Using PBE+D4 in CP2K, we searched among 14 crystals that contain nitrogen for one whose minimum direct gap is 1.819 eV, allowing a deviation of 0.200 eV, and calculated the candidates one by one. Before these calculations, the crystal structures had been relaxed with PBEsol. The following table lists the candidates together with their mean atomic mass, known in advance.

| candidate | mean atomic mass (u) |
|---|---|
| CsCNO (Pnma) | 43.7 |
| AlN (rock salt) | 20.5 |
| Ga3AlN4 (P3m1) | 36.5 |
| Al3Ga2InN6 (P3m1) | 34.9 |
| AlGaIn6N8 (P3m1) | 56.1 |
| Al3InN4 (P3m1) | 31.5 |
| AlIn5N6 (Cm) | 57.1 |
| AlGaIn3N5 (Cm) | 51.1 |
| La8Se3S3N4 (Pm) | 83.4 |
| AlGaIn2N4 (P2_1) | 47.8 |
| AlGa5P4N2 (Cm) | 44.0 |
| SrSi6N8 (Imm2) | 24.5 |
| Al3Ga5N8 (Cm) | 33.9 |
| GaInN2 (Pmc2_1) | 53.1 |

Since earlier work on crystals that contain nitrogen found that a higher mean atomic mass usually accompanies a smaller minimum direct gap, the candidates were chosen with this in mind.

For AlN, the first candidate, the minimum direct gap turned out to be 5.638 eV. This is too high, so we turned next to a crystal with a higher mean atomic mass, namely AlGaIn6N8, whose mean atomic mass is 56.1 u. It gave 0.388 eV. From a linear estimate based on the last two results we expected the target near a mean atomic mass of 46.4 u, so we took AlGaIn2N4, the closest remaining candidate at 47.8 u, and obtained 0.832 eV. Following a straight line through the previous two results, we looked for a mean atomic mass near 29.3 u. The best match left was Al3InN4, with 31.5 u, and it gave 1.447 eV. Drawing a straight line through the two most recent results points to a mean atomic mass of roughly 21.6 u. Among the candidates left, SrSi6N8 lies closest, at 24.5 u, and its calculation returned 3.619 eV. No crystal matching the target of 1.819 eV was found. According to the rule that steered the search and the values computed so far, the wanted crystal would have a mean atomic mass somewhere between 24.5 u and 31.5 u, and the untried candidates all lie outside this window. The result closest to it was Al3InN4's, at 1.447 eV, after five runs in all.